### Matching a set density within a group of crystals of 5 elements

Which of 10 crystals of 5 elements has a density of 6.5 g/cm³, within 0.2 g/cm³? We calculate the density for one candidate at a time. Each run uses PBEsol in VASP 6.6.1.

The following table gives the known mean atomic mass of every candidate.

```
candidate	mean atomic mass (u)
HfSiGeSnO8 (I-4)	43.8
CdSnPbTeSe2 (Cm)	120.6
Na2Li2ScNbN4 (Pm)	25.4
ZrHfSiGeO8 (Pm)	41.5
TiPd2PtSi3Ge (Pm)	76.6
Ce4Fe2IrRuSi4 (I-42m)	89.8
Cs2CdPbBr3Cl3 (R3m)	93.1
RbSrCO3F (P-6m2)	36.0
LaScAlBiO6 (I-4)	51.6
LaYCo4Au4As4 (Pm)	110.8
```

Earlier results for crystals of 5 elements show a trend. Those with a higher mean atomic mass mostly have a higher density. We use this to choose the next candidate.

The first calculation is for LaScAlBiO6. It gives 7.3 g/cm³.

Too high. We move to a lower mean atomic mass and choose ZrHfSiGeO8 (41.5 u). The result is 6.5 g/cm³.

The tolerance is met. We have found the crystal we were looking for.